Which of the crystals of two elements has the required density

Given 13 crystals of two elements, we look for one whose density equals 15.32 g/cm³ within 0.50 g/cm³, calculating candidates one by one with revPBE in VASP.

For all candidates, the mean atomic mass is available beforehand:

| candidate | mean atomic mass (u) |
|---|---|
| CuPt (P4/nmm) | 129.31 |
| WC (rock salt) | 97.93 |
| CsMg3 (Pmm2) | 51.46 |
| RhH (zinc blende) | 51.96 |
| GaF (zinc blende) | 44.36 |
| Cd2C (antifluorite) | 78.94 |
| InSb3 (Fm-3m) | 120.03 |
| BiS (CsCl type) | 120.52 |
| SiO2 (P4_12_12) | 20.03 |
| SnTe (CsCl type) | 123.16 |
| WSi2 (I4/mmm) | 80.00 |
| SiC (zinc blende) | 20.05 |
| ZrB (rock salt) | 51.02 |

In earlier results for crystals of two elements, crystals with a higher mean atomic mass mostly have a higher density. This rule, which applies to crystals of two elements, directs the search.

The first run concerns SiC and gives 3.14 g/cm³.

The result falls short of the target. We therefore choose SnTe, whose mean atomic mass is higher (123.16 u), and obtain 6.89 g/cm³.

The result is below target, so a higher mean atomic mass is called for. CuPt has 129.31 u and comes out at 15.23 g/cm³.

The search therefore ends with this crystal.